The search covers 9 crystals that contain silver, with the goal of a mean nearest-neighbour distance of 2.62 Å to within 0.03 Å. Candidates are calculated one by one with PET-OMAD-S as implemented in UPET.

Each candidate's mean atomic mass is known beforehand and appears in the following table.

```
candidate   structure  mean atomic mass (u)
InAgO2       P6_3/mmc                    64
AgPt3      Cu3Au type                   173
Ag8Au          I4/mmm                   118
LiAg3Se2         C2/m                    81
GaAgO2            R3m                    52
NbAg             R-3m                   100
MgAgN            Pnma                    49
Sc4Ag3Rh        Im-3m                    76
Na2Ag3Cl5        C2/m                    55
```

Earlier results for crystals that contain silver indicate that the mean atomic mass and the mean nearest-neighbour distance mostly rise together. Candidates with a higher mean atomic mass are therefore expected to have a larger mean nearest-neighbour distance.

The first candidate is Ag8Au, whose mean nearest-neighbour distance comes out as 2.86 Å.

Because the last result is too high, the search moves to a crystal with a lower mean atomic mass, namely NbAg (100 u). The result is 2.80 Å.

The value exceeds the target. The next choice is LiAg3Se2, which has a lower mean atomic mass of 81 u, and the calculation gives 2.62 Å.

Since this result is within the tolerance of the target value, the search among the candidates is complete.